Calculations with PET-OMat-S in UPET 0.3.1 were used to find, among 13 crystals that contain platinum, one whose longitudinal speed of sound is 6.054 km/s, within 0.070 km/s. One candidate was calculated at a time.

The candidates are listed below together with their mean atomic mass, known from before.

| candidate | structure | mean atomic mass (u) |
|---|---|---|
| Ni7PtSi8 | Cm | 51.91 |
| Co5PtSi3 | Amm2 | 63.78 |
| ZnAl3Pt12 | P4/mmm | 155.46 |
| CoPt3Si4 | Pm | 94.56 |
| MnFe2Pt3 | P2/m | 125.31 |
| TiAgPt2 | P-6m2 | 136.47 |
| Fe2NiPt5 | I4/mmm | 143.22 |
| Fe2Ni2Pt3Ir | Pmmm | 125.82 |
| Al8Ag3Au4Pt | P1 | 95.15 |
| Pd5Pt3 | I4/mmm | 139.67 |
| Co2Ni3Pd2Pt | Pmm2 | 87.73 |
| MnCoPt2 | P3m1 | 126.01 |
| CoPtSi2 | Pm | 77.55 |

Earlier results for crystals that contain platinum show that those with a higher mean atomic mass mostly have a lower longitudinal speed of sound, and this was used to guide the choice of candidates. The search was started with Pd5Pt3, which gave 4.116 km/s. Too low a result was obtained, and the next candidate, Co5PtSi3, was picked for its lower mean atomic mass of 63.78 u. Its result is 5.596 km/s. To bring the result up, Ni7PtSi8 was taken next, as its mean atomic mass of 51.91 u is lower. It gave 6.030 km/s. With this value the target of 6.054 km/s is reached within the tolerance, and this crystal was taken as the answer after three runs.